### Carbon-doped crystals with a target substitution energy: a computational search

Among 8 carbon-doped crystals, we seek one with a substitution energy of 1.61 eV within 0.10 eV. The substitution energy is calculated for one candidate at a time with LDA in Quantum ESPRESSO 7.5. The following table gives the change in volume per atom of the candidates, taken from previous calculations.

```
candidate	crystal structure	defect	change in volume (%)
GaInN2	P3m1	C-doped, +0.75% biaxial strain in the (0001) plane, cell of 36 atoms	0.5
TaWMo3P5	P3m1	C-doped, cell of 40 atoms	-1.3
ScAlInN3	P3m1	C-doped, cell of 24 atoms	1.1
Si3Ge3N8	Pm	C-doped, cell of 28 atoms	1.0
MoP	WC type	C-doped, cell of 36 atoms	-1.5
YB4	P4/mbm	C-doped, cell of 40 atoms	-0.8
SiGe	Pmm2	C-doped, cell of 24 atoms	-5.1
YSc2N3	I4/mmm	C-doped, cell of 30 atoms	0.8
```

For carbon-doped crystals, prior data suggest that the change in volume per atom and the substitution energy rise together: a larger change in volume per atom mostly coincides with a higher substitution energy. This relation is used to guide the search.

For the first candidate, C-doped YSc2N3, the calculation yields 4.46 eV.

This result is too high, so a crystal with a smaller change in volume per atom is chosen next: C-doped SiGe, with a change in volume per atom of -5.1 %. It gives 1.60 eV.

This crystal is therefore the one sought, and the search ends after two runs.